At what pressure does the density of CoRh2O4 (spinel) come to 7.25 g/cm³, within 0.01 g/cm³? To answer this, we ran calculations with PET-OMat-S+D3(BJ) in UPET at a sequence of settings. The set of settings we were able to run comprises 0, 2, 4 and 6 GPa and nothing else.

A first run at 0 GPa yielded 7.02 g/cm³. The value obtained so far was too low, and since pressure raises the density, the search moved to 2 GPa, which gave 7.10 g/cm³. The last two runs, joined by a straight line, point to about 5.8 GPa. At 6 GPa, the nearest setting we could use, the calculation gave 7.25 g/cm³. The result matches the target of 7.25 g/cm³ within the tolerance, and with three runs made the search was finished.